At which biaxial strain in the (001) plane does the in-plane stress of ZrNb2Pb3O9 (P4/mmm) reach 7.4 GPa, within 0.8 GPa? We answer this with calculations using PBEsol in VASP. Only the following settings can be used in a run: -2, -1, +1 and +2 %.

Starting at +1 %, the calculation gives 3.7 GPa.

The next run uses +2 % and gives 6.9 GPa. This choice follows from two facts: the value so far is too low, and more stretching needs more tensile stress. No further runs are needed, because this value is within the tolerance. In total, the search took two runs.